Here the search is over 13 crystals that contain gallium for a bulk modulus of 187 GPa, allowing 6 GPa. The calculations are done one at a time with PET-OMAD-S in UPET. For each candidate we already have the volume per atom from earlier calculations:

```
candidate       structure  volume per atom (Å³)
Sc4Al2GaInN8         P2/m                 10.49
Al3Ga3Sb2As2P2         Pm                 23.79
Ga3InP4             P-4m2                 21.36
Ga2In2Sb3As           R3m                 30.05
Ga7SbAs6              R3m                 23.50
AlGa3P4              P3m1                 20.21
AlGaIn2Sb3As           Pm                 30.01
GaAlN2              P-4m2                 10.93
AlGa2InAs4             Cm                 24.07
La2ScGa9            P-3m1                 19.75
Sc2AlGaN4          P4/mmm                 10.17
Ga4BAs5               R3m                 20.81
Ti6GaSiB              P-6                 14.57
```

To choose the next candidate, it helps that for crystals that contain gallium a larger volume per atom has mostly gone with a lower bulk modulus in earlier results.

First up is La2ScGa9, and its bulk modulus is 68 GPa. That falls short, so the next candidate is Sc4Al2GaInN8, with a smaller volume per atom of 10.49 Å³. Its result is 201 GPa. The linear estimate from the last two results is a volume per atom of roughly 11.46 Å³. GaAlN2, with 10.93 Å³, is the closest of those left, and its result is 188 GPa. This crystal matches the target within tolerance, which ends the search.